**Search among crystals of space group I4_1/amd for a given volume per atom**

Of 17 crystals of space group I4_1/amd, one is sought whose volume per atom comes to 24.12 Å³, within 0.70 Å³. Each candidate is calculated in turn with PBE in SIESTA.

For each candidate, the mean atomic mass is already available:

```
candidate  mean atomic mass (u)
CaSi2                        32
YAsO4                        38
HfSe2                       112
YGaN2                        47
HfS2                         81
VO2                          28
LiNiO2                       24
LiInO2                       38
Mg2AgSn2                     79
NaLaO2                       48
NbBO4                        28
HfO2                         70
MgCr2O4                      27
CaMoO4                       33
In                          115
HfSnO4                       60
NaBiO2                       66
```

For crystals of space group I4_1/amd, earlier results link a higher mean atomic mass to a larger volume per atom in most cases. The choice of the next candidate follows this trend.

First comes CaSi2. Its volume per atom is 20.91 Å³. Since the value lies below the target, YGaN2 is chosen next for its higher mean atomic mass of 47 u. It yields 12.78 Å³. For YGaN2, the result moved the wrong way. The mean atomic mass is therefore not the only guide. Since the value lies below the target, HfSe2 is chosen next for its higher mean atomic mass of 112 u. It yields 26.79 Å³. The result is too high. A crystal with a lower mean atomic mass follows, HfS2 at 81 u, and gives 23.71 Å³. This is the crystal that was looked for, and the search stops here.